Which of 9 crystals that contain iodine has a volume per atom of 39.6 Å³, to within 0.9 Å³? To answer this, the volume per atom is calculated candidate by candidate with PET-OMat-S, using UPET.

For every candidate the mean atomic mass is known in advance, and it is given in the table below.

| candidate | structure | mean atomic mass (u) |
|---|---|---|
| K3BaSe2I | P4/mmm | 77.07 |
| Cs2PtI6 | Fm-3m | 135.81 |
| Ca2CuI2Cl4 | I4/mmm | 59.92 |
| K3I2Br | P-3m1 | 75.17 |
| Cd2P3I | C2/c | 74.11 |
| Cs2SnPbI6 | Pmn2_1 | 135.31 |
| CsGeI2Br | Pmm2 | 107.85 |
| Pr2Co2I | P6_3/mmc | 105.32 |
| CsPbI3 | cubic perovskite | 144.16 |

Among crystals that contain iodine, a higher mean atomic mass has in earlier results mostly gone together with a larger volume per atom. The search uses this to decide which candidate to try.

The first candidate is CsPbI3, for which the volume per atom comes out as 52.3 Å³. To bring the value down toward the target, a crystal with a lower mean atomic mass is chosen next: CsGeI2Br, at 107.85 u, which gives 40.8 Å³. By a straight line through the last two results, the target lies near a mean atomic mass of 104.06 u. Pr2Co2I comes closest among the rest (105.32 u) and gives 25.0 Å³. The search ends here without a match. Judging from the results so far and the rule that guided the selection, the sought crystal should have a mean atomic mass between 105.32 u and 107.85 u, yet none of the untried candidates falls within that interval. The closest result was that of CsGeI2Br, with 40.8 Å³.